For Nb (bcc), the question is which pressure gives a lattice parameter a of 3.17 Å within 0.01 Å. It is answered with PET-OMAD-S calculations, run in UPET 0.3.1. The choice is limited to 0, 4, 8 and 16 GPa, since these are the only settings at which runs can be made.

Starting at 0 GPa, the calculation gives 3.27 Å. Here the value is too high, and pressure usually shortens the lattice parameters. This points to 4 GPa as the next setting, which yields 3.25 Å.

A linear estimate from the last two results places the target near 20.0 GPa, so the next run is at 16 GPa, the closest setting. It gives 3.17 Å. This is close enough to the target to fall within the tolerance, and the search finishes with three runs.